Using tblite 0.8.0 at the GFN1-xTB level, we search for the strain along [001] under uniaxial stress at which VW2MoS8 (Pmm2) attains a mean nearest-neighbour distance of 2.381 Å, to within 0.001 Å. The settings considered here are limited to -2, -1, 0, +1 and +2 %.

Starting at 0 %, we obtain 2.385 Å.

The result to date is too high. It is established that stretching a crystal usually moves its atoms apart, so the search continues with -2 %, for which a value of 2.373 Å is obtained.

From a linear estimate through the last two points, the target should lie at roughly -0.7 %. At -1 %, the closest available setting, we obtain 2.379 Å.

The target of 2.381 Å is bracketed by the neighbouring settings -1 % and 0 %, but both results lie outside the tolerance. The best available setting is -1 %, which gives 2.379 Å, and a straight-line interpolation puts the target at approximately -0.7 %.